A screen of films that contain molybdenum for a chosen surface energy

Using LDA in VASP 6.6.1, the surface energy was computed candidate by candidate to find, among 12 films that contain molybdenum, one at 1.9 J/m² within 0.1 J/m². The following table lists the candidates together with their mean nearest-neighbour distance, taken from earlier calculations.

| candidate | crystal structure | film | mean nearest-neighbour distance (Å) |
|---|---|---|---|
| PtMo(001) | Pmma | 19.6 Å | 2.69 |
| TiMoN2(10-10) | P-3m1 | 7.3 Å | 2.06 |
| MoSi2(0001) | P6_222 | 13.1 Å | 2.49 |
| Li2ZrMoO6(11-20) | R-3 | 7.6 Å | 1.86 |
| MoP(11-20) | WC type | 9.6 Å | 2.40 |
| WMoSi4(100) | C2/m | 11.7 Å | 2.54 |
| W2Mo(10-10) | P-3m1 | 7.7 Å | 2.56 |
| Ti3MoN2(100) | Imm2 | 4.1 Å | 2.02 |
| TaWMo(100) | Fmm2 | 4.7 Å | 2.52 |
| W3Mo(010) | Cmmm | 8.9 Å | 2.65 |
| TiZnMoO6(010) | Cm | 5.5 Å | 1.81 |
| MoSiGe(110) | I4mm | 9.1 Å | 2.54 |

Among films that contain molybdenum, a larger mean nearest-neighbour distance had mostly gone with a higher surface energy in earlier results, and this was used to select the next candidate.

We began with TiMoN2(10-10), which gave 2.5 J/m². As the result was too high, Li2ZrMoO6(11-20) followed, with a smaller mean nearest-neighbour distance of 1.86 Å. It gave 1.3 J/m². From a straight line through the two latest results, the target was expected near a mean nearest-neighbour distance of 1.96 Å. We therefore calculated Ti3MoN2(100), with 2.02 Å, and obtained 2.2 J/m². The search terminated after three runs without identifying the wanted crystal. Its mean nearest-neighbour distance was constrained by the results and the guiding rule to lie between 1.86 Å and 2.02 Å, yet the untried candidates all lay outside this range. The result closest to it was 2.2 J/m², obtained for Ti3MoN2(100).